## A search over share of Ag replaced by In for a target lattice parameter a of Ag2O3 (Fdd2)

We want to find the share of Ag replaced by In at which the lattice parameter a of Ag2O3 (Fdd2) reaches 11.0201 Å, within 0.0300 Å. To answer this, we run calculations with r2SCAN+D4 in the unnamed plane-wave code. Only the settings 0, 8.33, 12.5 and 25 % are open to us for calculations.

We start at 8.33 % and obtain 10.5182 Å. The result falls short of the target. To find the direction, we need a second run, and at 12.5 % it gives 10.5579 Å. The last change helps but falls short, so the next run goes further, to 25 %. It yields 11.0233 Å. The result falls within the tolerance, so no further run is needed. Interpolation between the runs places the exact value of 11.0201 Å at about 24.91 %.

Here are all the runs described above, listed from first to last:

| share replaced (%) | a (Å) |
|---|---|
| 8.33 | 10.5182 |
| 12.5 | 10.5579 |
| 25 | 11.0233 |